This search looked among 14 crystals of space group Imma that contain oxygen for one with a bulk modulus of 180.85 GPa, within 5.00 GPa. Candidates were calculated one after another using MACE-MPA-0 in MACE.

Before the search, the formation energy of each candidate was already known from earlier calculations:

| candidate | formation energy (eV/atom) |
|---|---|
| La2HfTiO7 | -3.614 |
| ScAlO3 | -3.343 |
| CsAlSO | -1.896 |
| MgZnSnO4 | -1.977 |
| MgGaInO4 | -2.127 |
| MgTiPtO4 | -2.095 |
| TiSnO3 | -2.359 |
| GaInCuO4 | -1.427 |
| BaLiCuO2 | -1.723 |
| SnSO | -0.922 |
| MgAlInO4 | -2.509 |
| MgZnGeO4 | -2.035 |
| Mg2NbO4 | -2.708 |
| Cd2SnO4 | -1.477 |

Earlier results for crystals of space group Imma that contain oxygen showed that those with a higher formation energy mostly had a lower bulk modulus. This guided the choice of candidates.

The search began with MgAlInO4, whose bulk modulus came out as 157.39 GPa. The value fell short of the target, so the search moved to a lower formation energy, taking Mg2NbO4 (-2.708 eV/atom). It gave 148.06 GPa. Mg2NbO4 did not follow the rule of thumb, and its result lay further from the target. The formation energy was thus not all that counted, and the search went on. Being too low, this pointed to a crystal with a lower formation energy. The choice was ScAlO3, with -3.343 eV/atom, and it gave 182.73 GPa. This crystal met the target of 180.85 GPa and was therefore the one sought.